**Target lattice parameter a of Ge (diamond) via control of share of Ge replaced by Si**

Target: lattice parameter a of Ge (diamond) equal to 5.432 Å, tolerance 0.010 Å. Variable: share of Ge replaced by Si. Method: SCAN. Program: VASP. Runs are available only at the following settings: 0, 12.5, 62.5, 75 and 100 %.

First run: setting 62.5 %, result 5.515 Å. Result too high. To establish the direction, the next run is at 75 %: 5.485 Å. Assuming a linear dependence between the last two runs gives 97 %. The closest setting available, 100 %, yields 5.427 Å. This is within the tolerance, and the search ends.

Runs, in chronological order:

```
share replaced (%)	a (Å)
62.5	5.515
75	5.485
100	5.427
```